### Finding the pressure that gives Si3N4 (P6_3/m) the mean nearest-neighbour distance we want

We now use UPET 0.3.1 and PET-OMat-S to find out at what pressure the mean nearest-neighbour distance of Si3N4 (P6_3/m) comes to 1.727 Å, allowing a tolerance of 0.001 Å. Only the following settings are available for the runs: 0, 2, 4 and 8 GPa.

We begin at 0 GPa, which gives 1.744 Å. At the moment the value is too high. It helps to recall that pressure usually brings the atoms closer together. Following this, we choose 2 GPa, and the result is 1.739 Å. The last two runs define a straight line, which crosses the target near 6.8 GPa. The closest setting on offer is 8 GPa. It gives 1.726 Å. This is within the tolerance, so the search ends here.

The runs discussed above are collected in the table below, in the order in which they were carried out.

| pressure (GPa) | mean nearest-neighbour distance (Å) |
|---|---|
| 0 | 1.744 |
| 2 | 1.739 |
| 8 | 1.726 |